This section determines the share of Pb replaced by Sn at which the Young's modulus of LaPb3 (Cu3Au type) reaches 58.96 GPa, within 0.80 GPa, using PBE calculations in VASP. Runs can be carried out at 0, 33.3, 66.7 and 100 %, and at no other setting.

A first calculation at 66.7 % yields 63.63 GPa. This value is too high, and a single run does not show which direction to take, so a second run is made at 33.3 %. It gives 58.58 GPa. With the result inside the tolerance, the search is complete after two runs.